# Mean nearest-neighbour distance among crystals with the rutile structure

Out of 9 crystals with the rutile structure, we want the one with a mean nearest-neighbour distance of 2.48 Å, within 0.02 Å. Calculations use optB88-vdW in CP2K 2026.2 and treat one candidate at a time.

As a guide we use the mean atomic mass, known for all candidates and listed below.

| candidate | mean atomic mass (u) |
|---|---|
| SiO2 | 20 |
| MgF2 | 21 |
| PdF2 | 48 |
| WO2 | 72 |
| IrO2 | 75 |
| ZnF2 | 34 |
| OsO2 | 74 |
| OsS2 | 85 |
| OsSe2 | 116 |

Among crystals with the rutile structure, a higher mean atomic mass has so far mostly gone with a larger mean nearest-neighbour distance. This guides the choice of the next candidate. Starting with PdF2, we find a mean nearest-neighbour distance of 2.10 Å. As the value falls short of the target, the next candidate is chosen with a higher mean atomic mass. This is OsSe2 (116 u), which yields 2.48 Å. The search ends here, since this is the crystal we wanted.